## Finding the thickness of a film with (110) faces that gives InAs (zinc blende) the wanted ionisation energy

At what thickness of a film with (110) faces does the ionisation energy of InAs (zinc blende) come to 4.910 eV, within 0.001 eV? This is settled by calculations with VASP using PBE. In practice this question can only be addressed at 4.4, 6.6, 8.8 and 10.9 Å, since these are the only settings at which runs are possible.

The search begins at 10.9 Å, where the result is 4.855 eV. A value that is too low at the very end of the range leaves only the settings on one side to be tried, and the search accordingly moved to 6.6 Å, where the result was 4.910 eV. Since this meets the target of 4.910 eV within the tolerance, the search ended here, having required two runs in all.